Which of 10 crystals that contain titanium has a minimum direct gap of 0.8 eV, within 0.1 eV? I calculate the minimum direct gap one candidate at a time with HSE03 in VASP 6.6.1. Structures had been relaxed with LDA prior to these runs. The mean atomic mass is already known for each candidate, as listed below.

```
candidate,structure,mean atomic mass (u)
ZrHf2TiSe8,P-42m,94
TiO2,I4_1/amd,27
MgTiBi2O6,R3,59
Ba2TiPbO6,Amm2,63
MgTiO3,R-3,24
ZrHf2TiO8,P-42m,52
BaTiO3,cubic perovskite,47
TiSnO4,I-4m2,38
ZrHf2TiS8,P-42m,63
TiO2,C2/m,27
```

I rely on a trend from earlier results for crystals that contain titanium: those whose mean atomic mass is higher mostly have a minimum direct gap that is smaller.

The first candidate is TiO2 (I4_1/amd), and its minimum direct gap comes out as 3.7 eV. Too high. I pick Ba2TiPbO6, with a higher mean atomic mass of 63 u, and get 2.4 eV. That is too high, so I turn to a crystal with a higher mean atomic mass: ZrHf2TiSe8, at 94 u. It gives 0.8 eV. This crystal meets the target, which ends the search after three runs.